## The ionisation energy of films with (10-10) faces compared with a target value

Which of 10 films with (10-10) faces has an ionisation energy of 6.230 eV, within 0.030 eV? The ionisation energy is calculated for one candidate at a time, with SCAN in VASP 6.6.1. The crystal structures had been relaxed with PBE before these calculations. Values of the band gap from earlier calculations are given below for all candidates.

| candidate | crystal structure | film | band gap (eV) |
|---|---|---|---|
| ZnS(10-10) | P6_3mc | 16.7 Å | 2.2 |
| AlN(10-10) | wurtzite | 10.8 Å | 3.1 |
| Cd6Te5Se(10-10) | P31m | 20.8 Å | 1.2 |
| Cd3Te2Se(10-10) | – | 12 Å, Se at the surface | 1.3 |
| HgSe(10-10) | P3_221 | 12.4 Å | 1.6 |
| Pb4SeS3(10-10) | R-3m | 6.2 Å | 0.5 |
| CdSe(10-10) | – | 8 Å, Se at the surface | 1.6 |
| CdS(10-10) | wurtzite | 18.2 Å | 1.6 |
| Cd2SeS(10-10) | – | 8 Å, S at the surface | 1.8 |
| CdTe(10-10) | – | 12 Å, Te at the surface | 1.4 |

The choice was guided by earlier results for films with (10-10) faces, in which the ionisation energy is mostly higher where the band gap is larger. The first candidate is Cd3Te2Se(10-10), and its ionisation energy comes out as 5.773 eV. Since the value is too low, a candidate with a larger band gap is chosen. Cd2SeS(10-10) (1.8 eV) gives 6.233 eV. The target of 6.230 eV is matched within the tolerance by this crystal, and the search was closed after two runs.